### Finding the biaxial strain in the (10-10) plane that gives SiC (wurtzite) a chosen strain normal to the plane

What biaxial strain in the (10-10) plane gives SiC (wurtzite) a strain normal to the plane of 0.622 %, within 0.100 %? Vashishta calculations in LAMMPS provide the answer. Calculations are available only at -1.5, -0.75, +0.75 and +1.5 %.

A first run at -1.5 % yields 1.177 %.

So far the result is too high, and a crystal that is stretched in a plane usually gets thinner across it. The search therefore continues with +0.75 %, giving -0.539 %.

A linear estimate from the last two runs puts the target near -0.77 %. The closest available setting is -0.75 %, which gives 0.577 %.

The result is within the tolerance, and no further run is needed.